### Finding the biaxial strain in the (110) plane at which CoN (zinc blende) reaches a given Sommerfeld coefficient

At which biaxial strain in the (110) plane does the Sommerfeld coefficient of CoN (zinc blende) come to 2.646 mJ/(K²·mol of atoms), to within 0.007 mJ/(K²·mol of atoms)? We answer this question with PBEsol+DMFT calculations in w2dynamics. All structures entered the calculations in the form obtained from an earlier relaxation with r2SCAN. The calculations assume a paramagnet at 600 K. The admissible settings for a run are -2, -1, 0, +1 and +2 %. No other values can be treated.

At +1 %, the initial run gives 2.627 mJ/(K²·mol of atoms). This value is too low. One run alone cannot show which way to go, so we next calculate at +2 %, with the result 2.645 mJ/(K²·mol of atoms). The result is within the tolerance, so the target of 2.646 mJ/(K²·mol of atoms) is met and no further runs are needed.